## Progress on screening films that contain fluorine by ionisation energy

Which of these 14 films that contain fluorine has an ionisation energy of 7.84 eV, within 0.30 eV? We calculate the ionisation energy one candidate at a time with HSE06@PBE in GPAW 26.7.0. For the geometry, we relied on structures relaxed earlier with r2SCAN. Here is the band gap of every candidate, as found in earlier calculations.

| candidate | crystal structure | film | band gap (eV) |
|---|---|---|---|
| CsAsF6(11-20) | R-3 | 7.4 Å | 8.31 |
| SrF2(111) | fluorite | 9.9 Å | 8.40 |
| CdF2(111) | fluorite | 12.5 Å | 5.21 |
| YOF(100) | P4/nmm | 3.8 Å | 5.63 |
| NaBF4(001) | Cmcm | 13.7 Å | 10.07 |
| K2SiF6(110) | Fm-3m | 11.4 Å | 8.99 |
| Cs3HF2(001) | Immm | 12.8 Å | 3.27 |
| NaBiF4(11-20) | R-3m | 4.0 Å | 6.02 |
| BaCdSbF(100) | P4/nmm | 9.1 Å | 1.29 |
| LuOF(0001) | R-3m | 6.2 Å | 6.07 |
| LuF3(11-20) | P-3m1 | 7.7 Å | 9.20 |
| AgHF2(11-20) | R-3m | 9.2 Å | 3.84 |
| LaOF(0001) | R-3m | 20.1 Å | 5.97 |
| RbAsF6(11-20) | R-3 | 3.8 Å | 8.33 |

Previous calculations on films that contain fluorine show a pattern: where the band gap is larger, the ionisation energy is mostly higher as well. This steers our choice.

Starting with AgHF2(11-20), we get an ionisation energy of 7.48 eV.

The result is below the target, so the next pick has a larger band gap. That is YOF(100), with 5.63 eV, and it gives 6.90 eV.

The rule of thumb did not hold for YOF(100), whose result is further from the target. Other factors besides the band gap play a part, so we keep going. To bring the value up to the target, we chose a crystal with a larger band gap, namely LuOF(0001) at 6.07 eV. The result is 7.85 eV.

With that, we have found the crystal we wanted, and no further candidates need checking.